At what strain along [110] under uniaxial stress is the density of MnGaCo2 (Heusler) equal to 8.586 g/cm³, within 0.006 g/cm³? We settle this with SevenNet-l3i5 calculations in SevenNet. In this set of calculations, runs are possible at 0, +1.5, +3 and +4.5 % and nowhere in between.

Starting at 0 %, we obtain 8.613 g/cm³. The current value is too high. From physics, stretching a crystal usually lowers its density, so the search moves on to +3 %. The result is 8.546 g/cm³. A linear estimate from the last two points puts the target near +1.2 %, so we run at +1.5 %, the closest setting, and get 8.584 g/cm³. That is within the tolerance, so the search ends here after three runs.